Goal: a mean nearest-neighbour distance of 2.065 Å (within 0.001 Å) for ZrB2 (P6/mmm), to be reached by adjusting the strain along [11-20] under uniaxial stress. All runs used r2SCAN in VASP. Runs were possible only at 0, +1.2, +2.4 and +3.6 %.

The series began at 0 %, with a result of 2.069 Å. The first run had used a setting at one end of the range, and its result was too high. Only settings on one side were left, so +2.4 % came next. It gave 2.061 Å. A straight line through the last two runs reached the target at about +1.2 %. The nearest available setting was +1.2 %, which gave 2.065 Å. The search ended here, since the result was inside the tolerance. Total: three runs.